Adjusting biaxial strain in its plane to obtain a given mean nearest-neighbour distance for ZrSnTe4 (single layer)

Calculations with PET-OMat-S, run in UPET, are used to locate the biaxial strain in its plane at which the mean nearest-neighbour distance of ZrSnTe4 (single layer) comes to 2.9327 Å, with a tolerance of 0.0009 Å. Calculations are available at 0, +1, +2 and +3 % and at no other settings.

The first run, at +2 %, gives 2.9384 Å. So far the result is too high. It is known that stretching a crystal usually moves its atoms apart, and this points the search toward 0 %. The value there is 2.9267 Å. Fitting a straight line to the last two runs gives an estimate of about +1.0 % for the target. With +1 % as the nearest available setting, the result is 2.9325 Å. That is close enough to the target of 2.9327 Å, so no further run is needed.

Each of the runs discussed so far appears in the table that follows, arranged in order of execution.

```
strain (%),mean nearest-neighbour distance (Å)
2,2.9384
0,2.9267
1,2.9325
```